Calculations with PBE, performed in VASP, are used to find the biaxial strain in the (0001) plane at which Ti4C3N (R-3m) has a mean nearest-neighbour distance of 2.1319 Å, allowing a deviation of 0.0010 Å. Calculations are available only at the settings -2.25, -1.5, -0.75 and 0 %.

The first run, at 0 %, gives 2.1398 Å. It is established that stretching a crystal usually moves its atoms apart. Since the value so far is too high, the search moved to -0.75 %, where the calculation gave 2.1322 Å. This meets the target of 2.1319 Å within the tolerance, and the search concludes after two runs.